Target: a mean nearest-neighbour distance of 3.2787 Å for SrHfBi6 (P4/mmm), within 0.0100 Å. The setting varied is share of Bi replaced by Sb, and the mean nearest-neighbour distance is calculated with LDA using SIESTA 5.4.2. Runs are available only at 0, 33.3, 66.7, 83.3 and 100 %.

At 33.3 %, the starting point, the result is 3.2357 Å.

That is too low, and one run does not show which way to go. A second run at 83.3 % gives 3.2069 Å.

Going the other way, a run at 0 % gives 3.3081 Å.

No available setting meets the target. Neighbours 0 % and 33.3 % bracket 3.2787 Å, yet both miss the tolerance. Closest: 0 %, at 3.3081 Å. Linear interpolation puts the target at about 14 %.